Which of 11 crystals that contain sodium has a formation energy of -0.59 eV/atom, within 0.10 eV/atom? Each candidate is calculated in turn. The calculations use SevenNet-l3i5 in SevenNet 0.13.0.

Each candidate already has a calculated volume per atom. The values are as follows.

```
candidate,structure,volume per atom (Å³)
Na5SrCaP3,I-4m2,26.3
Na5In3O4,Pmm2,18.6
Na2MgCl4,Pbam,23.0
NaMn2InTe4,I-42m,35.1
Na4Zn4Sb2AsP,I4mm,22.4
K2NaAlF6,Fm-3m,14.0
NaRePb2O6,Fm-3m,14.1
NaZr2BiO6,Pmm2,14.8
NaLaTa2O7,P4/mmm,15.3
BaNa4CS,P-6m2,25.5
Na3LiS4,P-6m2,21.3
```

The candidates are crystals that contain sodium. For such crystals that contain sodium, earlier results link a larger volume per atom with a higher formation energy in most cases. The choice relies on this link.

The first candidate is K2NaAlF6. Its formation energy comes out at -3.25 eV/atom.

Too low. The next pick is Na5SrCaP3, whose volume per atom is larger, at 26.3 Å³. The result is -0.54 eV/atom.

This crystal is the one sought. The search ends.